## Adjusting biaxial strain in the (001) plane to reach a target density in HgCdSe2 (P-4m2)

Target for this search: a density of 6.660 g/cm³ for HgCdSe2 (P-4m2), within 0.010 g/cm³, set by choosing the biaxial strain in the (001) plane. The runs are done with PBE in VASP. Runs are possible only at the following settings: -4.5, -3, -1.5 and 0 %.

Starting at 0 %, the calculation gives 6.446 g/cm³.

So far the result is too low. It is known that stretching a crystal usually lowers its density. Following this, the search moves to -1.5 % and obtains 6.507 g/cm³.

A straight line through the last two runs reaches the target at about -5.3 %. The nearest available setting is -4.5 %, which gives 6.655 g/cm³.

Being within the tolerance, this result concludes the search.